Suppose an effective electron mass of 0.970 mₑ is required, within 0.030 mₑ. Which of 13 crystals that contain oxygen provides it? We calculate candidates one at a time, using GPAW 26.7.0 with GLLB-SC. These values were computed on structures relaxed beforehand with HSE06.

The band gap of each candidate is known from earlier calculations and is listed in the table below.

```
candidate         structure  band gap (eV)
SiGeO4                  I-4          8.549
ZnGeO3                  R-3          4.552
Ta2O5                  C2/m          5.766
HfO2               P4_2/nmc          7.864
ZnSnO3                  R3c          3.249
GaAgO2                 R-3m          1.595
BaO               rock salt          4.570
SrSnO3     cubic perovskite          3.655
SnO2                 rutile          3.272
BaTiO3                 Amm2          4.465
Nb2O5                  C2/m          4.669
VInO4                I4_1/a          3.334
KTaO3      cubic perovskite          4.459
```

For crystals that contain oxygen, a larger band gap mostly goes with a larger effective electron mass, as earlier results show. We use this to choose.

The first candidate is KTaO3, whose effective electron mass comes out as 0.520 mₑ.

As the value falls short of the target, the next candidate should have a larger band gap. This is Ta2O5, at 5.766 eV, which gives 0.926 mₑ.

Too low, then. Next is HfO2, whose band gap of 7.864 eV is larger, and it yields 0.985 mₑ.

This is the crystal we were looking for, so the search ends.